Mean nearest-neighbour distance of TaPd8 (I4/mmm) as a function of thickness of a film with (100) faces

Calculations with PET-MAD-S 1.6 in UPET were used to find the thickness of a film with (100) faces that brings the mean nearest-neighbour distance of TaPd8 (I4/mmm) to 2.7039 Å within 0.0020 Å. The computed settings are restricted to 4.1, 8.2, 12.4 and 16.5 Å.

The first run, at 12.4 Å, gives 2.6977 Å. This is below the target. A single run does not show which direction to take, so a second run was made at 4.1 Å, giving 2.6528 Å. Since the last step increased the deviation from the target, 16.5 Å, on the other side, was tried next. It yields 2.7039 Å. This is within the tolerance, and the search ends after three runs.